For NaInSe2 (R-3m), the Debye temperature is to be brought to 232.2 K, within 1.0 K, by choice of biaxial strain in the (0001) plane. Each run is a calculation with PBEsol in Quantum ESPRESSO. Only the following settings are available for calculation: 0, +1.2, +2.4 and +3.6 %.

First run: +1.2 %, result 248.3 K. The value is too high, and the direction is not yet known. A second run at +2.4 % gives 240.8 K.

The linear estimate from the last two runs is about +3.8 %. The next run is at the nearest setting, +3.6 %, and gives 232.2 K. The deviation from the target 232.2 K is within the tolerance. The search ends here.